A target density of 7.680 g/cm³, with a tolerance of 0.005 g/cm³, is set for WMo3Se8 (P-6m2). The required strain along [1-100] under uniaxial stress is located by calculations with GFN1-xTB in tblite. Runs are possible only at the following settings: -1, -0.5, 0, +0.5 and +1 %.

A first run is made at 0 % and gives 7.734 g/cm³.

The value obtained so far is too high. Since stretching a crystal usually lowers its density, +1 % was run next, and 7.680 g/cm³ was obtained.

The result is close enough to 7.680 g/cm³, so the search is ended. In total, two runs were made.